Crystals of three elements screened for a given band gap

The task was to find which of 11 crystals of three elements had a band gap of 3.42 eV, within 0.20 eV. The band gap was calculated with LAK in VASP for one candidate at a time. Structural relaxation had been carried out earlier with PBE, and the relaxed structures were used as given.

The table below gives the mean atomic mass of every candidate, which was known beforehand.

```
candidate         mean atomic mass (u)
Ti3GeO8 (Immm)                    28.7
Hf2TiC3 (P-3m1)                   73.5
InBAs2 (P-4m2)                    68.9
Si3GeO8 (P3)                      23.7
Sr2RuO4 (I4/mmm)                  48.6
ZrHfO4 (I4_1/a)                   55.6
Mg2Zn3S5 (R3m)                    40.5
SiGeS4 (I-4)                      38.2
TaBiO4 (P-4m2)                    75.7
Pd4Si3Ge (Pm)                     72.8
Hf3SnO8 (Pmm2)                    65.2
```

The choice of the next candidate followed earlier results for crystals of three elements, in which a higher mean atomic mass was mostly accompanied by a smaller band gap.

The first candidate was Pd4Si3Ge, whose band gap came out at 0.00 eV.

With the result too low, we chose Mg2Zn3S5, whose mean atomic mass of 40.5 u was lower. Its calculation gave 3.29 eV.

This was the crystal in question, found after two runs.